Search over strain along [100] under uniaxial stress for a target mean nearest-neighbour distance in CuAg (P4/mmm)

Our aim was to locate the strain along [100] under uniaxial stress at which CuAg (P4/mmm) has a mean nearest-neighbour distance of 2.687 Å, allowing a deviation of 0.001 Å, and we did this through a series of PET-OMAD-S calculations in UPET. Only the settings -2, -1, 0, +1 and +2 % were available for runs, and no values between them have been computed.

The search opened with a run at 0 %, which gave 2.680 Å. That was lower than wanted, but one run could not show which way to go, so we probed at −2 % as well and found 2.687 Å. Since this is within the tolerance, the search was complete.